Which of 9 crystals that contain nickel has a maximum zone-centre phonon frequency without LO shift of 612 cm⁻¹? A deviation of up to 10 cm⁻¹ is accepted. The maximum zone-centre phonon frequency without LO shift is computed with MACE-MPA-0 in MACE, for one crystal after another. Each candidate has a volume per atom from earlier calculations. These values are collected in the following table.

```
candidate            volume per atom (Å³)
CoNi6Sn (P4/mmm)                    11.91
FeNi2B3 (C2/m)                       7.92
Mg2Co3Ni3C2 (P-4m2)                 10.86
Al4Ni3Pt (Pm)                       12.91
Ti3Co2NiSi3 (Amm2)                  13.04
Ni7IrSi6Ge2 (Pm)                    12.81
TiNiSi4 (P4/mmm)                    14.87
VNiPt (Imm2)                        13.21
VNiO3 (R-3)                         10.25
```

For crystals that contain nickel, earlier results show a trend. Where the volume per atom is larger, the maximum zone-centre phonon frequency without LO shift is mostly lower. The choice of candidates follows this trend. The first candidate is Al4Ni3Pt. Its maximum zone-centre phonon frequency without LO shift comes out as 363 cm⁻¹. Since the value is too low, the next crystal needs a smaller volume per atom. VNiO3 has a volume per atom of 10.25 Å³. Its calculated value is 606 cm⁻¹. The sought crystal has been found. No further candidates are checked.